Matching a wanted effective hole mass within a set of crystals that contain germanium

Among 15 crystals that contain germanium, a crystal with an effective hole mass of 0.620 mₑ, within 0.100 mₑ, is sought. The candidates are calculated individually with GLLB-SC in GPAW. The geometries were not optimised in these runs but taken from relaxations performed with PBE.

The table below lists the minimum direct gap of each candidate, taken from previous calculations.

```
candidate      structure  minimum direct gap (eV)
GeSnSb4Te8            P1                    0.366
Si3GeC2           C222_1                    0.884
Si7GeSn2              Cm                    0.861
Si5GeC6             P3m1                    4.316
ZnGeO3               R3c                    2.956
Ge3SnO8             Cmmm                    2.596
HfTi2GeO8           Imm2                    3.503
MgGeP2             I-42d                    2.608
HfPtGe      half-Heusler                    1.437
Zr2SiGeO8            I-4                    7.065
Zn2GeSnN4             Pc                    1.512
Si3Ge3N8            Imm2                    3.805
Sc2GeS4            I-4m2                    1.679
TiGeO4              Pmmm                    3.189
GeSnSb4Se8            P1                    0.339
```

For crystals that contain germanium, previous results indicate that the effective hole mass is mostly larger where the minimum direct gap is larger. The choice of candidates is guided accordingly.

The first result, for Zr2SiGeO8, is 1.864 mₑ.

The value lies above the target. Moving to a smaller minimum direct gap, the next choice is Si5GeC6 (minimum direct gap: 4.316 eV), with the result 0.555 mₑ.

Since the value is sufficiently close to the target of 0.620 mₑ, this is the crystal that was being looked for. The search required two runs.